Among 13 films that contain aluminium, I searched for one whose band gap equals 1.559 eV to within 0.100 eV, using PBE calculations in VASP 6.6.1, one candidate at a time.

Each candidate's mean nearest-neighbour distance was already available from earlier calculations. I list them here.

| candidate | crystal structure | film | mean nearest-neighbour distance (Å) |
|---|---|---|---|
| Ba2AlSb(010) | – | 10 Å, Sb at the surface | 3.16 |
| Al3Ag(100) | – | 10 Å, Al at the surface | 2.79 |
| AlPt(001) | P2_13 | 9.8 Å | 2.56 |
| Al2Ga2SiO8(001) | C2/m | 7.5 Å | 1.81 |
| Al6As5P(10-10) | P31m | 18.1 Å | 2.43 |
| Al4CuIr(100) | I422 | 12.1 Å | 2.51 |
| GaAlSb2(11-20) | P3m1 | 4.4 Å | 2.64 |
| AlCo2Cu2(001) | I4/mmm | 7.3 Å | 2.46 |
| La2ScAlO6(11-20) | R-3 | 5.6 Å | 1.99 |
| Al2InSb2As(11-20) | P3m1 | 6.6 Å | 2.63 |
| Al2NiAg(010) | C2/m | 8.5 Å | 2.54 |
| ScAlN2(010) | Cm | 10.1 Å | 1.91 |
| Al3Ga2Sb4As(11-20) | R3m | 6.5 Å | 2.62 |

In earlier results for films that contain aluminium, the ones whose mean nearest-neighbour distance is larger mostly have a band gap that is smaller. This trend, which I apply only within films that contain aluminium, guided the choice.

The band gap of AlCo2Cu2(001), the first candidate, is 0.000 eV. Because this is too low, I picked La2ScAlO6(11-20) next, with a smaller mean nearest-neighbour distance (1.99 Å). The calculation yields 3.660 eV. Since the result exceeds the target, the next candidate has a larger mean nearest-neighbour distance. I took Al6As5P(10-10) (2.43 Å) and obtained 1.502 eV. This crystal is therefore the one I was looking for.